Goal: among 13 indium-doped crystals, find one whose substitution energy is 0.68 eV within 0.10 eV. Method: MACE-MPA-0 calculations in MACE, one candidate after another.

The following table gives the distance to the site's neighbours of the candidates, taken from earlier calculations.

```
candidate   crystal structure                                                               defect  mean distance to neighbours (Å)
MgAl                     R-3m                                           In-doped, cell of 32 atoms                             3.10
CdAs2                  I4_122                                           In-doped, cell of 24 atoms                             2.78
La2AgAuSb4              P-4m2                                           In-doped, cell of 32 atoms                             3.27
W4Si7Ge                  Amm2                                           In-doped, cell of 36 atoms                             2.71
HfSn3O8                  P2/m                                           In-doped, cell of 24 atoms                             2.17
BaSrSi4                 P-3m1                                           In-doped, cell of 24 atoms                             2.62
Mg3ZnS4                 P-6m2                                           In-doped, cell of 32 atoms                             2.63
Si4Ge                      Cm                                           In-doped, cell of 30 atoms                             2.55
TiSi                     Cmmm  In-doped, +0.8% biaxial strain in the (010) plane, cell of 32 atoms                             2.85
Li3Ga2Ag3               P-6m2                                           In-doped, cell of 24 atoms                             2.92
TiMoN2                   P3m1                                           In-doped, cell of 32 atoms                             2.33
AlAgO2                   R-3m                                           In-doped, cell of 28 atoms                             2.16
ZrSiC2                    R3m                                           In-doped, cell of 28 atoms                             2.42
```

For indium-doped crystals, earlier results give a useful rule: when the distance to the site's neighbours is larger, the substitution energy is mostly lower. The choice below follows this rule. Starting with In-doped W4Si7Ge, we obtain 2.87 eV. The result is above the target. The next choice is a crystal with a larger distance to the site's neighbours: In-doped La2AgAuSb4, at 3.27 Å. It gives 0.59 eV. This matches the target of 0.68 eV within the tolerance, so this crystal is the one we are looking for.